Finding the thickness of a film with (111) faces that gives Al3Co (Cu3Au type) a chosen surface energy

Here the task is to find the thickness of a film with (111) faces that brings the surface energy of Al3Co (Cu3Au type) to 0.973 J/m², with a tolerance of 0.004 J/m². The runs are done with PBEsol in Quantum ESPRESSO. Runs are possible at 6.5, 8.7, 10.9 and 13 Å, and at no other settings.

At 6.5 Å I obtain 1.056 J/m². My first run used a setting at one end of the range, and the value came out too high. That leaves settings on one side only, so I try 8.7 Å next, which gives 1.004 J/m². That moved in the right direction, though not far enough. The next run is at 10.9 Å, further on, and gives 0.982 J/m². Right direction, too small a step. Moving on to 13 Å, I find 0.971 J/m². That is within the tolerance, so I stop here.

I collect every run from the steps above in the following table, in the order in which they were made.

```
thickness (Å),surface energy (J/m²)
6.5,1.056
8.7,1.004
10.9,0.982
13,0.971
```